Searching crystals that contain strontium for a wanted maximum zone-centre phonon frequency without LO shift

The task is to find a crystal among 13 crystals that contain strontium whose maximum zone-centre phonon frequency without LO shift is 692.95 cm⁻¹. A deviation of 20.00 cm⁻¹ is allowed. We calculate one candidate after another with MACE-MPA-0 in MACE 0.3.16. The table below lists the volume per atom of each candidate from earlier calculations.

| candidate | volume per atom (Å³) |
|---|---|
| BaSrSb4O12 (P2/m) | 15.735 |
| SrCaTiO4 (I4mm) | 13.367 |
| SrCaNb2O6 (I-42m) | 13.087 |
| Sr2Pb2As3Cl3 (Cm) | 30.361 |
| SrNbO3 (cubic perovskite) | 13.571 |
| Sr3Ga2O6 (I4/mmm) | 14.112 |
| SrSc2PbO6 (R32) | 13.633 |
| Rb2Sr8Si3S5 (Fmm2) | 30.639 |
| CsSrI2Cl (P4/mmm) | 48.223 |
| Rb5Sr2As3 (I4/mmm) | 39.464 |
| SrLi3AuSb2 (R3m) | 22.395 |
| SrNb3C6 (R3m) | 12.729 |
| SrCaTa2O6 (I-42m) | 12.990 |

Among crystals that contain strontium, a larger volume per atom mostly goes with a lower maximum zone-centre phonon frequency without LO shift. This is known from earlier results. It guides the choice of candidates.

The first candidate is Sr3Ga2O6. Its maximum zone-centre phonon frequency without LO shift comes out as 606.82 cm⁻¹. Too low. We move to a smaller volume per atom and choose SrNb3C6 (12.729 Å³). The result is 1115.36 cm⁻¹. The result is above the target. The next candidate should have a larger volume per atom. We take SrSc2PbO6, whose volume per atom is 13.633 Å³. It gives 683.18 cm⁻¹. The tolerance is met. We have found the crystal we were looking for.